### Which of the crystals that contain barium has the wanted linear thermal expansion coefficient at 300 K?

In this exercise, the linear thermal expansion coefficient at 300 K of 9 crystals that contain barium is calculated one at a time with PBEsol in VASP 6.6.1 until one comes within 0.5 ×10⁻⁶/K of 15.6 ×10⁻⁶/K. Earlier calculations give the bulk modulus of each candidate, listed in the table below.

```
candidate      structure  bulk modulus (GPa)
BaB6               Pm-3m                 151
BaSi2             P4_332                  58
BaFe2As2          I4/mmm                  86
BaCa3S4            Pm-3m                  56
BaIr2P2           I4/mmm                 110
BaSr2Al3Si3H3         R3                  54
BaZn2P2           I4/mmm                  62
Ba2BrN              R-3m                  43
BaSb2O6            P-31m                  94
```

To pick the next candidate, we use a trend seen in earlier results for crystals that contain barium: a higher bulk modulus mostly comes with a smaller linear thermal expansion coefficient at 300 K. The first candidate is BaB6, with a linear thermal expansion coefficient at 300 K of 4.6 ×10⁻⁶/K. Too low. A lower bulk modulus is needed, so BaZn2P2 (62 GPa) is next, giving 16.9 ×10⁻⁶/K. With the value above the target, BaFe2As2 is chosen for its higher bulk modulus of 86 GPa. It yields 10.0 ×10⁻⁶/K. The search ends here with no crystal found. The results and the guiding rule indicate that reaching the target of 15.6 ×10⁻⁶/K would need a bulk modulus between 62 GPa and 86 GPa. None of the remaining candidates has a bulk modulus in that interval. Closest was BaZn2P2, at 16.9 ×10⁻⁶/K.